A target mean nearest-neighbour distance of 2.4876 Å, with a tolerance of 0.0030 Å, is set for TiCr2 (cubic Laves). The required share of Ti replaced by V is located by calculations with PBEsol in VASP 6.6.1. Calculations can be carried out at 0, 37.5, 62.5, 75 and 100 % and at no other settings.

A value of 2.4780 Å results from the initial run at 100 %. 62.5 % was chosen next and gave 2.4874 Å. It was selected because the first run, made at an extreme setting, gave a value that was too low, which leaves only the settings on one side. The tolerance is met, and the search is concluded after two runs.